The uniaxial strain along y is sought at which the shortest interatomic distance of Tl2S (antifluorite) reaches 3.17 Å, within 0.01 Å. This is answered by calculations with PBE in the unnamed plane-wave code. No settings other than -3.65, -2.19, 0 and +5.47 % can be used for the runs.

First, 0 % is tried. It gives 3.19 Å. The present value is too high. The side to search is set by a known relation: stretching a crystal usually moves its atoms apart. Accordingly -3.65 % is used. It yields 3.15 Å.

The target is placed at about -1.8 % by a straight line through the last two runs. The run at -2.19 %, the nearest setting, gives 3.17 Å. This lies within the tolerance of the target. The search is finished after three runs.